Tuning the density of states near the Fermi level of Ta3CN2 (Amm2) through the thickness of a film with (010) faces

Which thickness of a film with (010) faces brings the density of states near the Fermi level of Ta3CN2 (Amm2) to 0.982 states/eV per atom, give or take 0.030 states/eV per atom? Runs with rev-vdW-DF2 in CP2K settle it. All geometries had first been relaxed with PBEsol, a different method from the one used here. The available runs cover 4.6, 9.1, 13.7 and 18.3 Å and nothing in between.

At 13.7 Å, the first calculation yields 0.361 states/eV per atom. That is too low, and a single run does not show which way to go, so a second run follows at 4.6 Å. It gives 0.991 states/eV per atom. This lies close enough to the target to end the search.